## A target formation energy among crystals that contain tantalum

To find a formation energy of -0.307 eV/atom within 0.040 eV/atom among 11 crystals that contain tantalum, the candidates are calculated one by one with PBEsol in GPAW 26.7.0. For each candidate, the mean nearest-neighbour distance is known from earlier calculations and is given below.

| candidate | structure | mean nearest-neighbour distance (Å) |
|---|---|---|
| TaC | rock salt | 2.222 |
| TaZn2BAs4 | I-4 | 2.229 |
| TaS2 | Pnnm | 2.417 |
| Ti2TaNbCo8 | R3m | 2.440 |
| Ta2ReMoP4 | P3m1 | 2.460 |
| TiTaCo9Mo | P4mm | 2.490 |
| Ta3Ga2 | P4/mbm | 2.560 |
| Ti2TaCrC2 | P6_3/mmc | 2.221 |
| Ta3Ge | Cu3Au type | 2.877 |
| Mg2ScTa | Pmm2 | 2.904 |
| TiTaNbC3 | Imm2 | 2.184 |

The choice of candidates is guided by earlier results for crystals that contain tantalum, in which a larger mean nearest-neighbour distance mostly coincides with a higher formation energy. For Ta2ReMoP4, the first candidate, the calculation gives -0.735 eV/atom. To raise the value, the next candidate is Ta3Ge, with a larger mean nearest-neighbour distance of 2.877 Å. Its result is -0.107 eV/atom. To bring the value down, the next candidate is Ta3Ga2, with a smaller mean nearest-neighbour distance of 2.560 Å. Its result is -0.297 eV/atom. This crystal fulfils the condition, which concludes the search.